Calculations with PBE in VASP 6.6.1 are carried out at several settings of pressure in order to determine where the mean nearest-neighbour distance of MnAu2 (I4/mmm) reaches 2.696 Å, within 0.004 Å. The set of admissible settings is restricted to 0, 5, 10 and 15 GPa.

An initial calculation at 0 GPa yields 2.785 Å. The present value is too high. As pressure usually brings the atoms closer together, the appropriate next setting is 5 GPa. The calculation at this setting gives 2.750 Å.

From the last two points, a linear estimate puts the target at roughly 12.7 GPa. Using 15 GPa, the nearest available setting, the calculation gives 2.698 Å. This value agrees with the target of 2.696 Å within the tolerance, so no further run is required.